The aim is the biaxial strain in the (0001) plane at which K6ZnTe4 (P6_3mc) has a mean nearest-neighbour distance of 3.1477 Å, to within 0.0020 Å. Calculations use PET-MAD-S 1.6 in UPET 0.3.1. Runs are restricted to -2, -1, 0, +1 and +2 %, and the search is confined to these settings.

The first run, at -1 %, gives 3.1325 Å. It is known that stretching a crystal usually moves its atoms apart. Because the current value is too low, the next run used +1 % and obtained 3.1480 Å. This is within the tolerance. The search is complete after two runs. Interpolating between the runs places exactly 3.1477 Å near +0.96 %.